Which strain along [111] under uniaxial stress brings the volume per atom of Ni3S4 (Fd-3m) to its target value

Our aim was to locate the strain along [111] under uniaxial stress at which Ni3S4 (Fd-3m) has a volume per atom of 14.963 Å³, allowing a deviation of 0.010 Å³, and we did this through a series of r2SCAN calculations in the unnamed code. Our runs are restricted to -1.5, 0, +1.5 and +3 %, which means any answer must come from among these points.

At 0 %, the first calculation returned 14.794 Å³.
The value obtained so far was too low, and since stretching a crystal usually gives it more volume, the search moved to +3 %, which gave 14.959 Å³.
That is close enough to the target of 14.963 Å³, and no further runs were needed.